The density of Ga3PN2 (P6_3mc) should come to 5.36 g/cm³, give or take 0.01 g/cm³. We vary the pressure and compute the density with PBEsol in Quantum ESPRESSO. The search is limited to 0, 1.5, 3 and 6 GPa. Runs at other settings are not possible.

First run: 0 GPa, giving 5.30 g/cm³. The value so far is too low. Since pressure raises the density, the next setting is 1.5 GPa. It gives 5.36 g/cm³. That is close enough to 5.36 g/cm³. The search stops after two runs.